The question is which share of Nb replaced by Ta gives NbW (Amm2) a mean nearest-neighbour distance of 2.7188 Å, with a tolerance of 0.0006 Å. Runs with LDA in SIESTA 5.4.2 settle it. We can run the calculation only at 0, 16.7, 66.7, 83.3 and 100 %.

At 0 %, the starting point, the calculation yields 2.7273 Å. With the first run at the outermost setting and its value too high, all remaining settings lie on a single side. The calculation therefore continues with 16.7 %, which yields 2.7255 Å. From a linear estimate through the last two points, the target lies at about 79 %. At 83.3 %, the closest available setting, the calculation gives 2.7173 Å. A straight line through the last two runs reaches the target at about 71 %. The nearest available setting is 66.7 %, and it gives 2.7188 Å. This lies within the tolerance, and the search ends after four runs.